**The volume per atom of Hg6Te3SeS2 (P31m) as a function of the biaxial strain in the (10-10) plane**

We seek the biaxial strain in the (10-10) plane at which Hg6Te3SeS2 (P31m) attains a volume per atom of 29.04 Å³, within 0.03 Å³, using PET-OMAD-S+D3(BJ) calculations in UPET. Calculations are, however, available only at -2.25, -1.5, -0.75 and 0 %, so the answer must be drawn from these settings alone.

A first calculation at 0 % produces 29.36 Å³. It is known that stretching a crystal usually gives it more volume. As the result obtained so far is too high, the search moves accordingly to -1.5 %, where the value is 29.04 Å³. This agrees with the target of 29.04 Å³ to within the tolerance, and the search ends after two runs.